Target lattice parameter b for NaMnF4 (Cmmm): a search over the pressure

This section describes how I searched for the pressure at which the lattice parameter b of NaMnF4 (Cmmm) equals 6.72 Å within 0.03 Å, with calculations at the PET-OMat-S level in UPET. Only 0, 5, 10, 15 and 20 GPa can be used as settings.

Starting at 0 GPa, I obtain 7.28 Å.
At this point the result was too high. It is known that pressure usually shortens the lattice parameters, so the next run used 5 GPa and gave 6.97 Å.
A straight line through the last two runs reaches the target at about 9.0 GPa. The nearest available setting is 10 GPa, which gives 6.78 Å.
Since the last step did not go far enough, I moved on to 20 GPa and obtained 6.54 Å.
With the target between the values at 10 GPa and 20 GPa, I chose 15 GPa, which lies between these settings, and obtained 6.64 Å.
The neighbouring settings 10 GPa and 15 GPa give results on either side of the target of 6.72 Å, and no setting between them is available. Neither result lies within the tolerance. The closest is 10 GPa, with 6.78 Å, and a straight line through both results meets the target near 12.1 GPa.